## Locating, among crystals that contain aluminium, a crystal of given elastic constant C12

The question here is which of 10 crystals that contain aluminium has an elastic constant C12 of 96.53 GPa, to within 3.00 GPa. I calculated the elastic constant C12 of the candidates one after another with PET-OMAD-S, using UPET 0.3.1. The formation energy of every candidate is known from earlier calculations and is given in the following table.

```
candidate              formation energy (eV/atom)
AlIn3Sb4 (P-43m)                           −0.081
AlGa2Sb4As (P-4m2)                          0.043
Al3AsP2 (P-3m1)                            −0.326
Sc2Al2GaN5 (R3m)                           −1.323
Al2InSb2As (P3m1)                          −0.134
ZrAlAu (half-Heusler)                      −0.589
Li3MgAl4 (P-4m2)                           −0.076
Al5Hg (P-6m2)                               0.089
Al2BAs3 (P3m1)                             −0.099
Al3Ga2SbAs4 (R3m)                          −0.298
```

Within crystals that contain aluminium, earlier calculations show that the elastic constant C12 mostly moves against the formation energy, such that a higher formation energy means a lower elastic constant C12. The search followed this trend. I started the search with AlGa2Sb4As, whose elastic constant C12 came out as 35.57 GPa. With the result too low, I selected ZrAlAu, which has a lower formation energy of −0.589 eV/atom. It yielded 97.71 GPa. This agrees with 96.53 GPa within the tolerance, so no further candidates needed to be examined.